Ga2SbP (R3m): biaxial strain in the (0001) plane required for a target volume per atom

The task is to find the biaxial strain in the (0001) plane that brings the volume per atom of Ga2SbP (R3m) to 23.1 Å³, within 0.1 Å³, with PBEsol calculations in VASP 6.6.1. Runs could be performed at -3, -2, -1 and 0 % and at no other settings.

A first calculation at 0 % gives 24.2 Å³. The value so far is too high. Since stretching a crystal usually gives it more volume, the next setting is −1 %, which gives 23.8 Å³.

Drawn through the last two runs, a straight line meets the target at about −2.8 %. The next run is at −3 %, the nearest setting, and gives 23.1 Å³. This lies within the tolerance, and the search ends after three runs.